# Search for the strain along [001] under uniaxial stress that gives Ge (diamond) a target uniaxial stress

The strain along [001] under uniaxial stress is to be found at which Ge (diamond) has a uniaxial stress of -1.1 GPa, within 0.2 GPa. Calculations are done with r2SCAN in GPAW. The available settings are limited to -2, -1, +1 and +2 %.

At -2 %, the first result is -2.0 GPa. So far the result is too low. It is known that more stretching needs more tensile stress. The next setting was therefore +1 %, which gave 1.1 GPa. A straight line through the last two runs reaches the target at about -1.1 %. The nearest available setting, -1 %, gives -1.0 GPa. The target of -1.1 GPa is met within the tolerance. The search is complete after three runs.